One of 9 crystals that contain oxygen is to be found whose effective hole mass is 0.9 mₑ, to within 0.1 mₑ. HSE06+D3 calculations in VASP 6.6.1 treat one candidate at a time. Earlier calculations give the band gap of each candidate:

```
candidate  structure  band gap (eV)
AsOF              Cc           5.54
BaPb3O4           Pm           2.91
SeCO             R3m           5.30
HgO             Pnma           2.59
H6C8O           P2_1           3.67
TiP2O6F2       P-3m1           4.13
SO2             Aea2           4.54
BaO        rock salt           3.28
Ba3PbO4         Amm2           2.71
```

Guide: among crystals that contain oxygen, earlier results link a larger band gap with a larger effective hole mass in most cases.

The search starts with TiP2O6F2, which gives 1.8 mₑ. The result is above the target. A smaller band gap is needed, so BaO (3.28 eV) comes next and gives 0.9 mₑ. This is the crystal sought, and the search stops here after two runs.